The task is to find which of 11 crystals with the hcp structure reaches a Debye temperature of 477 K ±10 K. Candidates are run one by one with MACE-MPA-0 in MACE 0.3.16.

Previous calculations provide the mean nearest-neighbour distance for each candidate, listed below.

| candidate | mean nearest-neighbour distance (Å) |
|---|---|
| Zn | 2.652 |
| Sn | 3.370 |
| Tc | 2.709 |
| Co | 2.476 |
| Hf | 3.132 |
| Ag | 2.940 |
| Ru | 2.666 |
| Ni | 2.487 |
| Cu | 2.570 |
| Mg | 3.175 |
| Li | 3.037 |

The choice uses a trend from earlier results for crystals with the hcp structure: where the mean nearest-neighbour distance is larger, the Debye temperature is mostly lower. Starting with Tc: 384 K. Fell short. Next, Ni, whose mean nearest-neighbour distance is smaller at 2.487 Å, gives 460 K. As the value fell short of the target, Co, whose mean nearest-neighbour distance is smaller at 2.476 Å, was calculated next and gave 482 K. This crystal fits, so the search stops.